## A target band gap among crystals of 5 elements

We search 10 crystals of 5 elements for a band gap of 1.597 eV. The tolerance is 0.200 eV. Candidates are calculated one at a time with PBE+D3(BJ) in CP2K 2026.2. The table gives the known mean atomic mass of each candidate:

```
candidate             mean atomic mass (u)
Al3GaIn4Se6S2 (P3m1)                 71.74
BaMgCdTeO6 (F-43m)                   49.76
MgZnCd2Sn4O12 (R3)                   49.07
LiH4C3N3O4 (P-1)                     10.20
SrCaSnPbO6 (Cm)                      54.96
BaCaMgTeO6 (F-43m)                   42.53
Al2In2SbAs2P (Pmm2)                  73.27
AlGa3In4Se6S2 (P3m1)                 77.09
LiAlH2CO5 (Imma)                     12.79
BaAlBO3F2 (P-62c)                    32.64
```

Earlier results for crystals of 5 elements show a trend. Those with a higher mean atomic mass mostly have a smaller band gap. We use this to guide the choice.

The search begins with LiAlH2CO5, which gives 5.073 eV. The result is too high. BaMgCdTeO6 has a higher mean atomic mass, namely 49.76 u. It comes out at 0.151 eV. Linear estimate from the last two results: mean atomic mass about 38.90 u. Closest remaining candidate BaCaMgTeO6 (42.53 u) gives 1.719 eV. That crystal meets the target of 1.597 eV. The search ends after three runs.